The elastic constant C33 of crystals of three elements and the closest match to a target

Among 15 crystals of three elements, which one reaches an elastic constant C33 of 45.6 GPa within 10.0 GPa? PET-OMat-S calculations in UPET test one candidate at a time. The table gives the volume per atom of the candidates, known from earlier calculations.

| candidate | structure | volume per atom (Å³) |
|---|---|---|
| Zr3Hf2In | P-6m2 | 23.109 |
| LiScTe2 | R-3m | 26.179 |
| GaPb6Bi | R-3m | 31.070 |
| Ta2MoN3 | P-6 | 11.312 |
| Al3CuAg | P3m1 | 16.567 |
| Zr2RuN3 | P-3m1 | 11.192 |
| CoAg2Sn2 | P-6m2 | 19.317 |
| V3MoC2 | P-3m1 | 11.361 |
| Mn4In5Ni | P4/mmm | 17.110 |
| Co2RhW | P4/mmm | 12.600 |
| Fe2NiPt | P4/mmm | 12.608 |
| CdRuP2 | R3m | 21.169 |
| Al6CuRu | P-6m2 | 15.521 |
| Ga3In2P5 | R3m | 23.066 |
| CaMnSb2 | I4/mmm | 25.118 |

Earlier results for crystals of three elements show that those with a larger volume per atom mostly have a lower elastic constant C33. This guides the choice among the candidates. The calculation for Ga3In2P5 comes first and yields 142.2 GPa. The value is too high. With a larger volume per atom of 26.179 Å³, LiScTe2 is next and gives 55.0 GPa. This crystal meets the target of 45.6 GPa within the tolerance and is the one that was looked for.